## The biaxial strain in the (100) plane at which LuNi4P2 (P4_2/mnm) reaches a target volume per atom

Using MACE-MPA-0 in MACE 0.3.16, we look for the biaxial strain in the (100) plane at which the volume per atom of LuNi4P2 (P4_2/mnm) comes to 12.57 Å³, with a tolerance of 0.01 Å³. For this question, the available settings are -0.75, 0, +0.75 and +1.5 %, and we cannot compute any values in between.

We start at 0 % and obtain 12.66 Å³. So far the result is too high. We know that stretching a crystal usually gives it more volume. This points to −0.75 %, which yields 12.57 Å³. This meets the target of 12.57 Å³ within the tolerance, and the search finishes after two runs.